The question for this entry: at which share of Se replaced by Te does the mean nearest-neighbour distance of NbSeS (single layer) reach 2.500 Å, within 0.003 Å? We answer it with PBEsol calculations in VASP 6.6.1. Only 0, 33.3, 66.7 and 100 % are available as settings for a run.

At 66.7 % the result is 2.540 Å.

Too high, but one point says nothing about the direction. A second run at 0 % gives 2.500 Å.

That meets the target of 2.500 Å within the tolerance, so no further runs are needed.